## Target band gap for GaIn2P3 (I-4m2): search over biaxial strain in the (001) plane

For GaIn2P3 (I-4m2), the biaxial strain in the (001) plane is varied until the band gap comes to 1.565 eV within 0.004 eV. Runs use VASP with G0W0@PBE. Geometries were relaxed with PBEsol in a preceding step. Only the settings -3, -2, -1 and 0 % are available for runs.

Starting at 0 %, the result is 1.500 eV.
The first run was made at an end of the range, and its value falls short of the target. This leaves settings on one side only, and −1 %, run next, gives 1.535 eV.
Drawing a straight line through the last two runs puts the target at about −1.9 %. The run at −2 %, nearest to it, gives 1.563 eV.
The tolerance is met, which completes the search after three runs.